Which of 11 sheets that contain chromium has a band gap of 0.702 eV, to within 0.050 eV? The band gap is calculated for one candidate at a time, with rev-vdW-DF2 in VASP 6.6.1.

The following table gives the mean nearest-neighbour distance for each candidate, as found in earlier calculations.

```
candidate	form	mean nearest-neighbour distance (Å)
MnCrP2S6	single layer	2.150
TaCrSe4	2 layers	2.519
Cr2Br3Cl3	2 layers	2.407
CrPS4	single layer	2.114
CrPSe4	2 layers	2.290
Cr2Cl3F3	single layer	2.102
CrPt3Se8	2 layers	2.516
CrSBr	2 layers	2.422
CrBrO	single layer	2.140
CrAlCl2O2	2 layers	2.063
VCrCl6	2 layers	2.348
```

Previous work on sheets that contain chromium shows that a larger mean nearest-neighbour distance mostly comes with a smaller band gap, which gives us a sensible order in which to try the candidates. First, MnCrP2S6 is calculated, giving a band gap of 0.000 eV. The value lies below the target, and the next choice is therefore CrAlCl2O2, with a smaller mean nearest-neighbour distance of 2.063 Å. Its result is 0.830 eV. The last two results, joined by a straight line, point to a mean nearest-neighbour distance near 2.076 Å. We therefore try Cr2Cl3F3 (2.102 Å), the nearest remaining candidate, and obtain 1.520 eV. This result for Cr2Cl3F3 goes against the rule of thumb, moving away from the target. The mean nearest-neighbour distance is evidently not the only factor, so the search goes on. Since the value is too high, we try CrBrO, whose mean nearest-neighbour distance is larger at 2.140 Å. The result is 0.509 eV. A straight line through the last two results puts the target at a mean nearest-neighbour distance of about 2.133 Å. Of the remaining candidates, CrPS4 comes nearest (2.114 Å), and it gives 0.669 eV. The target of 0.702 eV is met within the tolerance, so this is the crystal we wanted.